The share of Sc replaced by Al at which the transverse speed of sound of ScN (rock salt) reaches 6.7 km/s, within 0.1 km/s, was determined from PBE calculations performed with Quantum ESPRESSO. Only the settings 0, 25, 50, 75 and 100 % could be sampled in the calculations.

A value of 6.4 km/s resulted from the initial run at 50 %. The value was too low. To establish the direction of the change, a further run was carried out at 75 %, which gave 6.7 km/s. This result agrees with the target within the tolerance, so that no further runs were required.